### Search over strain along [001] under uniaxial stress for a set density in LiV2O4 (P2_1/m)

At what strain along [001] under uniaxial stress does the density of LiV2O4 (P2_1/m) reach 3.851 g/cm³, within 0.007 g/cm³? Calculations with PBE in Quantum ESPRESSO answer this. Runs are available only at -4.5, -3, -1.5 and 0 %.

The first calculation is done at 0 %. It gives 3.712 g/cm³.

So far the result is too low. Since stretching a crystal usually lowers its density, the search moves to -1.5 %. The value there is 3.761 g/cm³.

A linear estimate from the last two runs puts the target near -4.3 %. The run is made at -4.5 %, the closest available setting. The result is 3.854 g/cm³.

That is within the allowed distance from 3.851 g/cm³. The search is complete.